Calculations at the PET-MAD-S 1.6 level in UPET 0.3.1 are used here to find at which biaxial strain in the (100) plane the mean nearest-neighbour distance of HfTiAg (I4mm) equals 2.860 Å, within 0.001 Å. At present, the calculations can be carried out at -1, -0.5, 0, +0.5 and +1 % only.

The search begins at -1 %, which gives 2.848 Å. The value so far is too low. Because stretching a crystal usually moves its atoms apart, the next run uses 0 %, which gives 2.860 Å. With this result inside the tolerance, no further runs are needed.